One at a time, candidates from 12 crystals of three elements are calculated with RPBE in SIESTA 5.4.2, until one shows an elastic constant C13 of 25 GPa within 5 GPa. The following values of volume per atom come from earlier calculations on the candidates.

```
candidate         volume per atom (Å³)
Mg2TeS (R3m)                     29.84
YScN2 (P4/mmm)                   13.52
In2AsP (P3m1)                    29.14
TaNbC2 (P4/mmm)                  11.39
Al2PN (P3m1)                     15.56
NaLiHg (P-6m2)                   23.51
NbGe2Sn (P-4m2)                  29.50
NiPtRu2 (P4/mmm)                 13.89
Al4CoPt (I422)                   15.51
Zn2SeS (P-4m2)                   22.49
LaSc3O6 (R3)                     13.30
CdPb2S3 (P-3m1)                  26.02
```

The choice is guided by a trend seen in earlier results for crystals of three elements: those with a larger volume per atom mostly show a lower elastic constant C13. Starting with Zn2SeS, the elastic constant C13 comes out at 48 GPa. Too high, so CdPb2S3 is tried next, with a larger volume per atom of 26.02 Å³. Its result is 40 GPa. The result is above the target. The next candidate, In2AsP, has a larger volume per atom of 29.14 Å³ and gives 24 GPa. This crystal is the one that was looked for, so the search ends after three runs.